The task: find, among 15 crystals of four elements, one with a minimum direct gap of 2.033 eV, to within 0.100 eV. Each candidate is calculated separately with PBEsol in the unnamed plane-wave code. Each candidate's formation energy has been calculated before. The values are listed below.

```
candidate           formation energy (eV/atom)
Mg4CdSe2S3 (R3m)                       -1.1841
CdHgSnSe3 (P3m1)                       -0.2812
Ba3ZrTi2O9 (Amm2)                      -3.2665
Rb4TaGaF12 (P-3m1)                     -3.0022
Na6WSnO8 (P2)                          -1.8884
MgTiTa2O8 (P2)                         -2.9694
AlGa2Ag3O6 (C2/m)                      -1.5337
CsLiMoSe4 (F-43m)                      -0.5561
Sr2HfPbO6 (Fm-3m)                      -2.5294
Sc2Al3BN6 (Cm)                         -1.2998
ScGaIn2N4 (R-3m)                       -0.4214
Th2BrN2Cl (P2_1/m)                     -2.1531
Ba3Ti2SnO9 (Cmmm)                      -2.9152
LuInSi2O7 (C2)                         -2.7889
Al3GaIn2N6 (P3m1)                      -0.7380
```

Among crystals of four elements, earlier results link formation energy and minimum direct gap: those with a higher formation energy mostly have a smaller minimum direct gap. This helps us pick.

The first candidate is LuInSi2O7. Its minimum direct gap comes out at 3.498 eV. Too high. We move to a higher formation energy and pick Sc2Al3BN6, whose formation energy is -1.2998 eV/atom. This gives 1.980 eV. The result is within the tolerance of the target. We have found the crystal.